**The effective hole mass across crystals that contain calcium: finding a match to a target**

Using r2SCAN in VASP 6.6.1, we calculate the effective hole mass of 10 crystals that contain calcium one at a time until one comes to 1.2 mₑ, within 0.1 mₑ. Note for reference: the atomic positions and cells were relaxed with PBEsol before these calculations were run. The following table collects the minimum direct gap of the candidates, as found in earlier calculations.

| candidate | structure | minimum direct gap (eV) |
|---|---|---|
| CaTeO3 | P2_1/m | 3.208 |
| CaPbO2 | Pmma | 1.745 |
| CaZn2As2 | P-3m1 | 0.913 |
| CaZn5O6 | R3 | 1.668 |
| CaInAs | P3m1 | 0.890 |
| Ca4SbPO | I4mm | 1.643 |
| CaMg2BiP | P3m1 | 1.156 |
| CaMg2BiAs | P3m1 | 1.122 |
| CaTa2O6 | P4_2/mnm | 3.111 |
| CaSc2Sn2 | P4mm | 0.451 |

Earlier results for crystals that contain calcium show that those with a larger minimum direct gap mostly have a larger effective hole mass. This guides the choice of the next candidate. For the first candidate, CaZn2As2, the calculation gives 0.2 mₑ. That is too low, so next we take a crystal with a larger minimum direct gap: CaPbO2, whose minimum direct gap is 1.745 eV. It gives 0.4 mₑ. Since this falls short, we choose a candidate with a larger minimum direct gap, namely CaTa2O6 (3.111 eV). Its result is 2.4 mₑ. It is worth recording where this search finishes. The bounds on the minimum direct gap are 1.745 eV and 3.111 eV, fixed by the results so far and by the guiding rule, and no untried crystal falls between them. The best we managed was 0.4 mₑ, for CaPbO2, after three runs in total.